Task: find which of 16 films that contain niobium has an ionisation energy of 7.3 eV, within 0.2 eV. Ionisation energy calculated one candidate at a time with HSE06@PBE in GPAW. Relaxation was done separately, with PBE.

Band gap for each candidate, from earlier calculations:

```
candidate,crystal structure,film,band gap (eV)
Li2NbBiO6(11-20),R-3,5.3 Å,2.564
NaNbS2(10-10),P6_3/mmc,5.9 Å,0.586
Na2TaNbO6(11-20),R-3,11.1 Å,4.630
Li2Nb2SO5(10-11),–,"9 Å, S at the surface",3.872
YNbO4(001),P2/c,5.3 Å,6.030
NaNbO3(10-11),–,"9 Å, O at the surface",5.736
NbBiO4(010),P2/c,5.7 Å,4.256
NbGaO4(100),Cmmm,9.8 Å,2.053
TaNbO5(100),Pmn2_1,9.6 Å,4.072
Na2Nb2SeO5(10-11),–,"9 Å, Se at the surface",3.802
LiNbS2(11-20),P6_3/mmc,6.7 Å,0.600
NbNO(110),I4_1md,5.6 Å,3.329
NbInO4(001),P2/c,10.4 Å,4.308
Li2NbSbO6(11-20),R-3,10.4 Å,3.934
MgNb2O6(100),P-42_1m,9.5 Å,5.034
LiNbO3(10-11),–,"9 Å, O at the surface",5.530
```

Guide for the search: in earlier results for films that contain niobium, ionisation energy mostly rises with band gap, a larger band gap going with a higher ionisation energy.

LiNbO3(10-11) first. Result 8.5 eV.

Too high, so the search moves to a smaller band gap. TaNbO5(100), with 4.072 eV, gives 7.4 eV.

That meets the target of 7.3 eV, so this crystal is the one looked for. Stopped after two runs.